This search asks at which strain along [100] under uniaxial stress TiTa2CrW2 (C2/m) reaches a mean nearest-neighbour distance of 2.685 Å, within 0.001 Å. The unnamed code with PBEsol supplies the values. Only the settings 0, +1.2, +2.4 and +3.6 % are available for a run, and the search stays within them.

We start at 0 % and obtain 2.673 Å.

At this point the value is too low. The next run uses +1.2 %, because stretching a crystal usually moves its atoms apart, and it gives 2.685 Å. That is close enough to the target of 2.685 Å, and the search ends here.